The mean nearest-neighbour distance of ScAs (rock salt) as a function of the pressure

For ScAs (rock salt), the mean nearest-neighbour distance depends on the pressure. The aim is a mean nearest-neighbour distance of 2.655 Å, within 0.006 Å. We calculate it with PBE in CP2K 2026.2. Runs are possible at 0, 5, 10 and 15 GPa, and at no other setting.

We begin at 0 GPa. The result is 2.744 Å.

So far the result is too high. It is known that pressure usually brings the atoms closer together. The search therefore moves to 10 GPa. The value there is 2.657 Å. This lies within the tolerance of the target, so the search ends.